The question is which biaxial strain in the (0001) plane brings the minimum direct gap of Ga3InSe4 (P3m1) to 1.632 eV, within 0.050 eV. Calculations with HSE06+D3(BJ) in the unnamed code answer it. The geometries are PBE+D3(BJ)-relaxed. Runs are possible only at -2, -1, 0, +1 and +2 %.

Starting at 0 % yields 1.375 eV.
The result lies below the target. With one point, the trend is unknown. The next run, at +1 %, gives 1.140 eV.
Fitting a straight line to the last two points puts the target at about -1.1 %. The run at -1 %, the nearest option, gives 1.613 eV.
This is within the tolerance. The search ends.